There are 9 crystals of three elements. We need one with a band gap of 1.4 eV within 0.2 eV. Each candidate is run separately with HSE06 in VASP 6.6.1. Before these calculations, the structures were relaxed with PBE. The search starts from the known mean atomic mass of each crystal, listed here.

```
candidate        mean atomic mass (u)
NbCuO3 (C2/m)                      41
ZnCdO2 (Cm)                        52
ZrTi3O8 (P1)                       30
La4Se3N2 (Pnnm)                    91
CoCO3 (R-3c)                       24
Si5SnC6 (P31m)                     28
TiAlCu (P3m1)                      46
Al4InP5 (R3m)                      38
Al3Sb2N (I-4m2)                    56
```

Earlier results for crystals of three elements show that a higher mean atomic mass mostly goes with a smaller band gap. This guides the choice.

Start: Si5SnC6, with a band gap of 3.3 eV.

Too high, so we look for a higher mean atomic mass. ZnCdO2 has 52 u. It gives 1.4 eV.

That matches the target of 1.4 eV. This is the crystal sought.